**Biaxial strain in the (11-20) plane and the maximum zone-centre phonon frequency without LO shift of BaSb2O6 (P-31m)**

For BaSb2O6 (P-31m), the biaxial strain in the (11-20) plane is varied until the maximum zone-centre phonon frequency without LO shift lies within 1 cm⁻¹ of 669 cm⁻¹. The maximum zone-centre phonon frequency without LO shift at each setting is calculated with PBEsol in VASP. Runs are available only at -3.6, -2.4, -1.2 and 0 %.

Run 1 at −1.2 %: 650 cm⁻¹.

Too low, but one run gives no direction. A second run at −3.6 % yields 669 cm⁻¹. With 669 cm⁻¹ at −3.6 %, the target of 669 cm⁻¹ is reached after two runs.